This memo sets out a search among 15 crystals of space group R-3m for a Fermi velocity of 1.24 ×10⁵ m/s within 0.20 ×10⁵ m/s, calculating one candidate at a time with PBE in GPAW. Structural relaxation was carried out separately, with PBEsol, prior to these calculations.

The following table gives the known mean atomic mass for every candidate.

| candidate | mean atomic mass (u) |
|---|---|
| Zr2NO | 53 |
| Ga2PCl | 51 |
| TaNbSi2 | 83 |
| VMoN2 | 44 |
| FeCo | 57 |
| TiVSi2 | 39 |
| MgCoO2 | 29 |
| CoRu | 80 |
| TiCrC2 | 31 |
| TiNbC2 | 41 |
| FeNi | 57 |
| WMo | 140 |
| TaSiC2 | 58 |
| NiSn | 89 |
| InAg2 | 110 |

The selection draws on earlier results for crystals of space group R-3m, in which a higher mean atomic mass has mostly been accompanied by a higher Fermi velocity.

The first candidate is Ga2PCl, with a Fermi velocity of 6.76 ×10⁵ m/s. Since the value is too high, the search moves to a lower mean atomic mass and takes MgCoO2 (29 u), which yields 1.29 ×10⁵ m/s. That identifies the crystal sought. The search is complete after two runs.